The aim is to identify which of 8 crystals of space group P6_3mc has a maximum zone-centre phonon frequency without LO shift of 625.53 cm⁻¹, within 80.00 cm⁻¹. The maximum zone-centre phonon frequency without LO shift is calculated for one candidate at a time, using PBE in Quantum ESPRESSO.

The following table gives the volume per atom of each candidate, taken from previous calculations.

```
candidate	volume per atom (Å³)
SiSnC2	13.3
PH4F	16.3
CdHClO	16.1
CdPbSeS	29.7
CdHSeCl	24.5
ZnTe	29.5
BaIn2SbP	32.9
CdS	26.1
```

Among crystals of space group P6_3mc, a larger volume per atom has mostly been found together with a lower maximum zone-centre phonon frequency without LO shift in earlier results, and the search is directed accordingly. For CdPbSeS, the first crystal considered, the calculation gives 208.24 cm⁻¹. As the result is too low, a candidate with a smaller volume per atom is taken next. For CdS (26.1 Å³), the calculation gives 280.94 cm⁻¹. This is too low, so a crystal with a smaller volume per atom is chosen next: CdHSeCl, with a volume per atom of 24.5 Å³. It gives 2317.37 cm⁻¹. After three runs, the workflow stops with no result in the required range. The selection rule, applied to the values computed so far, indicates a volume per atom between 24.5 Å³ and 26.1 Å³ for the wanted crystal. None of the candidates not yet computed lies in this range. The value closest to it is 280.94 cm⁻¹, obtained for CdS.